**A crystal with the wanted band gap among crystals that contain indium**

The aim is to find, among 11 crystals that contain indium, one with a band gap of 1.18 eV, within 0.20 eV. We calculate the band gap for one candidate at a time with G0W0@PBE in VASP. The structures used here come from an earlier relaxation with PBEsol. The candidates and their known values of mean atomic mass are listed below.

```
candidate	mean atomic mass (u)
Al3InO6 (R3)	29.18
Sc2InBN4 (Cm)	33.95
Li2ScInO4 (I-4m2)	29.71
YInSi2O7 (C2)	33.81
InTlS2 (R-3m)	95.83
GaInO3 (P6_3/mmc)	46.51
YInN2 (P-4m2)	57.94
Ga2InN3 (I-4m2)	49.38
YSc2InN4 (P2/m)	43.71
AlGa2InP4 (Pm)	50.64
Ga4InAs2P3 (P1)	63.65
```

The choice is guided by earlier results for crystals that contain indium, where the band gap is mostly smaller when the mean atomic mass is higher. We start with AlGa2InP4, which gives 2.03 eV. The result is above the target, so the next candidate should have a higher mean atomic mass. YInN2, with 57.94 u, comes out at 1.27 eV. So this is the crystal we were looking for.